This part of the work searches over share of W replaced by Mo for ReW3 (Pm-3n) until its density matches 18.1 g/cm³ to within 0.4 g/cm³, using SevenNet-0 calculations in SevenNet 0.13.0. For now, the set of settings we can run is limited to 0, 33.3, 83.3 and 100 %.

We started at 100 % and got 12.4 g/cm³. A value that is too low from the very end of the range narrows things down to one side. Our next run therefore used 83.3 %, and it returned 13.6 g/cm³. From the last two points, a straight line hits the target at roughly 21 %. The closest setting on offer is 33.3 %, with a result of 16.8 g/cm³. A linear estimate from the last two runs points to about 13 %. The nearest available setting is 0 %, and it gives 19.0 g/cm³. Settings 0 % and 33.3 % are neighbours, and the target of 18.1 g/cm³ lies between their results, but neither result is within the tolerance. The closest is 0 %, with 19.0 g/cm³. A straight line between the two results reaches 18.1 g/cm³ at about 14 %.